## Adjusting biaxial strain in the (001) plane to reach a target band gap in AlInP2 (P-4m2)

This search looks for the biaxial strain in the (001) plane that brings the band gap of AlInP2 (P-4m2) to 1.98 eV within 0.01 eV. All runs use r2SCAN in the unnamed plane-wave code. At present, the calculations can be carried out at -0.8, 0, +0.8 and +1.6 % only.

A first run at 0 % comes out at 1.92 eV. That is too low, and one run does not show which way to go, so a second run follows at +0.8 %. It gives 1.98 eV. The search is complete after two runs, since the value meets the tolerance.